Among 8 crystals that contain fluorine, one with an effective hole mass of 1.30 mₑ is sought, within 0.07 mₑ. The effective hole mass comes from PBE runs in VASP, one candidate after the other. The table lists the band gap of each candidate, taken from earlier calculations.

| candidate | band gap (eV) |
|---|---|
| CaF2 (fluorite) | 7.1 |
| Sr2CaMgF8 (I4/mmm) | 6.1 |
| CaCdF4 (P4/mmm) | 4.0 |
| RbCd2BO3F2 (R32) | 2.2 |
| Tl12Br8NF (P4/m) | 1.0 |
| SrPbF4 (R-3m) | 4.6 |
| Cs2Pb2Cl5F (Amm2) | 2.5 |
| TiPb3F10 (Pmmm) | 2.0 |

The choice is guided by earlier results for crystals that contain fluorine: where the band gap is larger, the effective hole mass is mostly larger as well. First: Tl12Br8NF. Result: 0.45 mₑ. Since the value is too low, RbCd2BO3F2 is tried next for its larger band gap of 2.2 eV. It gives 2.26 mₑ. The last two results, joined by a straight line, reach the target at a band gap of about 1.6 eV. Of those left, TiPb3F10 (2.0 eV) is closest. It gives 1.55 mₑ. The search ends here without a match. Going by the results so far and the search rule, the wanted crystal should have a band gap between 1.0 eV and 2.0 eV. None of the untried candidates falls in that range. The closest result was that of TiPb3F10, at 1.55 mₑ.